The aim is a crystal among 11 crystals of space group Pm whose band gap is 0.7 eV, within 0.1 eV. The band gap is obtained with PBE in GPAW 26.7.0 for one candidate after another. Before these calculations, all structures had been relaxed with r2SCAN. Below, each candidate is listed with its known mean atomic mass.

```
candidate,mean atomic mass (u)
MgZn3S4,43.6
HfTi3Si4,54.3
Al2SbP,51.7
TaNbSb2O10,48.4
AlGa2BN4,29.2
TaVO5,44.6
Zr2TiPtSi4,67.2
HfTiSiGe,81.8
HfTi2IrSi4,72.3
TiTa2Nb3C6,63.4
Sr2CaMgC4O12,24.0
```

For crystals of space group Pm, earlier results link the mean atomic mass to the band gap: where the mean atomic mass is higher, the band gap is mostly smaller. The choice of candidates follows this.

A first calculation for MgZn3S4 yields 2.4 eV. With the value too high, the next candidate is TiTa2Nb3C6, with a higher mean atomic mass (63.4 u). It yields 0.0 eV. A straight line through the last two results puts the target at a mean atomic mass of about 57.6 u. HfTi3Si4 comes nearest among those left, at 54.3 u, and gives 0.0 eV. With the value too low, the next candidate is TaNbSb2O10, with a lower mean atomic mass (48.4 u). It yields 1.4 eV. By a straight line through the two latest results, the target lies near a mean atomic mass of 51.3 u. The nearest remaining candidate is Al2SbP, with 51.7 u, which gives 0.7 eV. This crystal meets the target of 0.7 eV, so the search stops here.